### Thickness of a hydrogen-capped film with (11-20) faces and the band gap of Ge (P6_3/mmc)

This section determines the thickness of a hydrogen-capped film with (11-20) faces at which the band gap of Ge (P6_3/mmc) reaches 1.4 eV, within 0.1 eV, using PBE calculations in VASP. Runs can be carried out at 4, 6, 8 and 10 Å, and at no other setting.

A first calculation at 6 Å yields 1.9 eV. To learn which way to move from a value above the target, a second calculation is carried out at 10 Å. It gives 1.0 eV. The runs at 6 Å and 10 Å enclose the target. An intermediate setting, 8 Å, gives 1.4 eV. The result therefore matches the target of 1.4 eV within the tolerance, and no further runs are needed.